**Finding the strain along [001] under uniaxial stress that gives Zn2TeSe (P-4m2) a chosen band gap**

The task is to find the strain along [001] under uniaxial stress at which Zn2TeSe (P-4m2) has a band gap of 1.467 eV, within 0.005 eV. Calculations with r2SCAN+rVV10, run in VASP, provide the answer. The atomic positions and cell shapes were taken from PBEsol relaxations done beforehand. The available runs cover 0, +1, +2 and +3 % and nothing in between.

We start at 0 % and obtain 1.480 eV. An extreme setting was tried first, and the result was too high. The settings on the far side of it do not exist, so the search turns to +2 %. This run gives 1.427 eV.

One result at 0 % lies on one side of the target and one at +2 % on the other, so we run at +1 % in between and obtain 1.457 eV. None of the settings works. The target of 1.467 eV lies between the values from 0 % and +1 %, adjacent settings that both fall outside the tolerance. Of these, +1 % is closer, with 1.457 eV. Interpolating linearly, the target corresponds to about +0.6 %.